Target: a band gap of 1.1 eV, tolerance 0.2 eV, among 15 crystals that contain aluminium. The calculations use PBEsol in ABINIT and treat one candidate at a time. Each candidate already has a calculated formation energy. The values are these:

```
candidate   structure  formation energy (eV/atom)
La2LuAlO6        C2/m                     -3.4330
Al4TeSeS2          Pm                     -0.5845
AlW3            Fm-3m                      0.1572
LaAl2Ag        P4/nmm                     -0.2239
Al3GaO6            R3                     -2.8176
AlIn2Sb3        I-4m2                     -0.0846
AlNi5As        P4/mmm                     -0.3936
Al2Ga2As3P       Amm2                     -0.3959
ScAlN2         P4/mmm                     -1.5887
Al2CoAg       Heusler                     -0.2080
AlIn2P3         I-4m2                     -0.3169
Li2TiAl       Heusler                      0.0879
AlGaHgS4           P2                     -0.7161
ScAlInN3         C2/m                     -1.0161
Al2SbP            R3m                     -0.2680
```

The choice follows a trend seen in earlier results for crystals that contain aluminium. Those with a higher formation energy mostly have a smaller band gap. The first candidate is Al4TeSeS2, with a band gap of 1.5 eV. Since the value is too high, we choose AlIn2P3, whose formation energy is higher at -0.3169 eV/atom. Its result is 1.2 eV. That is within the tolerance, so this crystal is the one sought. The search stops here.